**Screening crystals that contain aluminium for a target effective electron mass**

Which of 14 crystals that contain aluminium has an effective electron mass of 0.380 mₑ, within 0.050 mₑ? We calculated the effective electron mass with LDA in SIESTA, one candidate at a time. The crystal structures had previously been relaxed with PBEsol.

Earlier calculations provide the minimum direct gap for all candidates, as summarised below.

```
candidate         minimum direct gap (eV)
AlBi3O6 (R3)                          2.4
AlInO3 (R3c)                          2.4
Sc2AlInN4 (R-3m)                      2.0
GaAl3N4 (Pm)                          3.7
AlGa2In2P5 (R3m)                      0.9
Al4GaN5 (R-3m)                        3.9
Al2InN3 (I-4m2)                       1.9
Al2InSb3 (I-4m2)                      0.7
AlIn2N3 (C2/c)                        1.0
AlGa2InO6 (Cm)                        2.2
AlSb (wurtzite)                       1.0
AlInSn2O6 (R3)                        1.6
Al2In3SbP4 (Cm)                       0.8
Al2InAs3 (I-4m2)                      1.0
```

Among crystals that contain aluminium, a larger minimum direct gap has mostly been found together with a larger effective electron mass in earlier results, and the selection of candidates was guided accordingly.

1. The calculation for Al2InAs3, taken first, gives 0.069 mₑ.
2. Since the result is too low, Al2InN3, whose minimum direct gap is larger at 1.9 eV, was calculated next, giving 0.217 mₑ.
3. As the result falls short of the target, we turned to a crystal with a larger minimum direct gap, namely AlBi3O6 (2.4 eV), which yields 1.216 mₑ.
4. A straight line through the two most recent results meets the target at a minimum direct gap near 2.0 eV. The nearest remaining candidate, Sc2AlInN4 with 2.0 eV, gives 0.504 mₑ.

With the target set at 0.380 mₑ, the search did not yield a matching crystal. The rule applied throughout, together with the results obtained, constrains the minimum direct gap of the wanted crystal to lie between 1.9 eV and 2.0 eV. None of the candidates not yet examined falls in this window, and the best approximation remains Sc2AlInN4, with 0.504 mₑ.